# CoPt3 (Cu3Au type): setting the density by changing the strain along [110] under uniaxial stress

For CoPt3 (Cu3Au type), the strain along [110] under uniaxial stress is changed until the density is 18.114 g/cm³, within 0.010 g/cm³. All runs are done with MACE-MPA-0 in MACE 0.3.16. Only the values -1.5, -0.75, 0, +0.75 and +1.5 % can be sampled in the calculations.

At 0 %, the first run gives 18.202 g/cm³.

The value is too high at this point. We moved to +0.75 %, since stretching a crystal usually lowers its density. The new value is 18.154 g/cm³.

From a straight line through the last two points, the target lies at about +1.37 %. The run at +1.5 % gives 18.109 g/cm³.

This meets the target of 18.114 g/cm³ within the tolerance. The search ends.